This workflow looks for the biaxial strain in the (001) plane that brings the shear modulus of AlBN2 (P-4m2) to 169 GPa, allowing a deviation of 1 GPa, and answers the question with PBEsol calculations in Quantum ESPRESSO 7.5. Runs are possible only at the following settings: 0, +1.5, +3 and +4.5 %.

A first calculation at 0 % yields 178 GPa. With the starting setting at the edge of what is available and its result above the target, the search can only proceed in one direction. It moves to +3 %, where the calculation returns 169 GPa. With this, the target of 169 GPa is met within the tolerance, and no further runs are needed.